Here the task is to find, among 11 crystals that contain sodium, a crystal whose effective hole mass is 2.56 mₑ, with a tolerance of 0.10 mₑ. Each candidate is calculated separately with PBE, running VASP.

For each candidate the band gap is already available from earlier calculations. I list them here.

| candidate | structure | band gap (eV) |
|---|---|---|
| NaLi4Ag3S4 | P-43m | 1.077 |
| Cs2Na2Sb2O5 | Cm | 2.721 |
| Na6AgAuO4 | Cmmm | 1.720 |
| NaTa2Ag3Sb2O12 | R3 | 1.808 |
| Na4I3Cl | Pm-3m | 3.789 |
| Na3AsS4 | P-42_1c | 1.514 |
| Na2AuBr2Cl | P3m1 | 1.193 |
| NaLiAg2Te2 | P-3m1 | 0.537 |
| Na3LiNb4O12 | R3 | 4.014 |
| Na2MnZnP2 | P-4m2 | 0.776 |
| NaBiO2 | C2/c | 1.182 |

Earlier results tell me that, for crystals that contain sodium, the effective hole mass mostly follows the band gap. This guides which candidate I try next.

The first candidate is Na3AsS4. It gives 1.05 mₑ.

The value falls short, so I look for a larger band gap and pick Cs2Na2Sb2O5, at 2.721 eV. Its result is 2.63 mₑ.

That is within the tolerance, so this is the crystal I was looking for.